Suppose a density of 4.74 g/cm³ is required, within 0.20 g/cm³. Which of 9 crystals of space group Cmmm that contain cobalt provides it? We calculate candidates one at a time, using SIESTA 5.4.2 with PBE.

We start from the mean atomic mass, which is known for all candidates:

| candidate | mean atomic mass (u) |
|---|---|
| Co3RuSi8 | 41.9 |
| Fe2CoNi | 57.3 |
| VCo3Si8 | 37.7 |
| YCoNi4 | 63.8 |
| Al8CoNi5Cu2 | 43.5 |
| Al2Co | 37.6 |
| Fe2CoPd | 69.3 |
| FeCo | 57.4 |
| Fe2CoPt | 91.4 |

Since earlier results for crystals of space group Cmmm that contain cobalt show that a higher mean atomic mass mostly comes with a higher density, the mean atomic mass serves as a guide.

For Fe2CoPd, the first candidate, the result is 9.05 g/cm³.

Too high, then. Next is Al2Co, whose mean atomic mass of 37.6 u is lower, and it yields 4.86 g/cm³.

That result matches the target of 4.74 g/cm³, and the search stops after two runs.